The task is to find the strain along [1-100] under uniaxial stress at which BaTiO3 (P6_3/mmc) has a transverse strain of 0.23 %, to within 0.05 %. Calculations with rigid-ion Morse, run in LAMMPS 22 Jul 2025, are used for this. For this question, the available settings are -2, -1, +1 and +2 % only.

At +1 %, the starting point, the result is −0.26 %. The value so far is too low. Since a crystal that is stretched in one direction usually shrinks across it, the next setting is −2 %, which gives 0.53 %. The last two results, joined by a straight line, meet the target at about −0.9 %. At −1 %, the available setting closest to this, the result is 0.26 %. This agrees with the target of 0.23 % to within the tolerance, which ends the search after three runs.